Using r2SCAN as run in VASP, calculations are performed for Si2Ge2Sn (Cm) at several values of the biaxial strain in the (001) plane until its density lies within 0.01 g/cm³ of 4.38 g/cm³. For this question, the available settings are 0, +0.5, +1 and +1.5 %. Runs at any setting in between cannot be made.

The initial run is made at 0 % and gives 4.47 g/cm³. Stretching a crystal usually lowers its density, as is known from physics. With the current value too high, this fixes the side on which the next setting lies, and +1 % was therefore run. Its result was 4.41 g/cm³.

Drawing a straight line through the last two runs places the target near +1.50 %. The closest setting that can be used is +1.5 %, and there the result is 4.38 g/cm³. With 4.38 g/cm³ at +1.5 %, the target of 4.38 g/cm³ is met, after three runs in total.